Runs with PBE in VASP determine at which biaxial strain in its plane the electron affinity of InTe (single layer) comes to 4.223 eV, within 0.010 eV. The settings open to calculation are 0, +0.5, +1 and +2 %, and no others.

The search starts at +0.5 %, with a result of 4.158 eV. Too low. With one run the direction is unknown, so a second run is made at 0 %: 4.089 eV. A linear estimate through the last two results gives about +0.97 %. Nearest available is +1 %: 4.226 eV. The result is within the tolerance, and the search stops.